This entry determines the biaxial strain in the (001) plane at which Cd2TeSe (P-4m2) attains a minimum direct gap of 0.48 eV, within a tolerance of 0.01 eV. The calculations use revPBE and were run in FLEUR. Before these calculations, the structures were relaxed with a different method, PBE. It should be understood that results can be obtained solely at -4.5, -3, -1.5 and 0 %.

The initial run is made at −1.5 %. It gives 0.52 eV. This is too high. Since a single run does not show in which direction to proceed, a second run is made at 0 %. It gives 0.55 eV. On a linear estimate from the preceding two runs, the target should be met near −3.5 %. The next run is at −3 %, the nearest setting available, and gives 0.48 eV. This value lies within the tolerance, so no further runs are needed.